Determination of the pressure at which Cd3Ni4Ge3 (P2/m) attains a target mean nearest-neighbour distance

It was to be determined at which pressure the mean nearest-neighbour distance of Cd3Ni4Ge3 (P2/m) comes to 2.392 Å within 0.005 Å. Calculations were performed with UPET 0.3.1 at the PET-OMat-S level. Runs are available at 0, 5, 10, 15 and 20 GPa only.

A first calculation was made at 0 GPa, yielding 2.471 Å.

So far the result is too high. It is known that pressure usually brings the atoms closer together. Accordingly, 5 GPa is chosen as the next setting, and 2.441 Å is obtained.

The last two results, joined by a straight line, place the target at about 13.2 GPa. At 15 GPa, the nearest setting available, 2.394 Å was obtained.

The target of 2.392 Å is thus met within the tolerance, and the search is ended after three runs.